From a set of 10 crystals of space group C2 that contain selenium, a crystal with a minimum direct gap of 1.56 eV, allowing a deviation of 0.06 eV, is to be found. Each candidate is calculated individually in VASP at the PBEsol level. For all candidates, the mean atomic mass is available in advance, as listed below.

```
candidate,mean atomic mass (u)
ZrHfSe2S2,81.96
Al2Au2SeS3,77.88
AlGa3Ag4Se8,81.21
SiSe2,62.01
Sn2Se3S,84.40
Al2Cu2SeS3,44.53
BiSbSe3,113.53
MgAl2Se2S2,42.90
Nb2ZnCdSe7,83.31
Al2Ag2SeS3,55.61
```

Among crystals of space group C2 that contain selenium, earlier results show that the minimum direct gap is mostly smaller where the mean atomic mass is higher. The candidates are chosen with this in mind.

For AlGa3Ag4Se8, the first candidate, the calculated minimum direct gap is 0.42 eV. A lower mean atomic mass is sought in the next candidate because the last result lies below the target. This leads to Al2Cu2SeS3, with 44.53 u, which gives 1.51 eV. The target is thereby met within the tolerance, and this crystal is taken as the one looked for.